This section searches 15 crystals that contain magnesium for one with a volume per atom of 22.0 Å³, within 0.5 Å³, calculating one candidate at a time with PET-MAD-S 1.6 in UPET 0.3.1. The mean atomic mass, already known, is listed for each candidate below.

```
candidate,mean atomic mass (u)
MgHgS2 (P-4m2),72
Mg2Zn3O5 (I-4m2),32
MgZnSe2 (Cm),62
MgZn4S5 (R3m),45
MgHgS2 (R3m),72
MgZn3O4 (Pmc2_1),36
Li3Mg (Fm-3m),11
Mg4V2O9 (P-3c1),23
MgZn2CdS4 (P3m1),49
CaMg2 (P6_3/mmc),30
MgGeN2 (Pna2_1),31
MgZnCd2Se2S2 (Fmm2),67
Mg2Zn3SeS4 (I-4m2),45
BaMg4Si3 (P4/mmm),40
Mg2AlPd (F-43m),46
```

Since earlier results for crystals that contain magnesium show a larger volume per atom mostly where the mean atomic mass is higher, the candidates are chosen with this in mind. The first candidate is MgZn3O4, with a volume per atom of 11.8 Å³. Too low. Moving to a higher mean atomic mass, the next choice is MgZnCd2Se2S2 (67 u), which yields 24.8 Å³. The last two results, joined by a straight line, point to a mean atomic mass of about 60 u. Taking MgZnSe2 (62 u), the closest remaining, gives 24.5 Å³. With the value above the target, MgZn2CdS4 is tried next for its lower mean atomic mass of 49 u. The result is 21.8 Å³. Since the result falls within the tolerance of the target, this crystal is the answer and the search ends.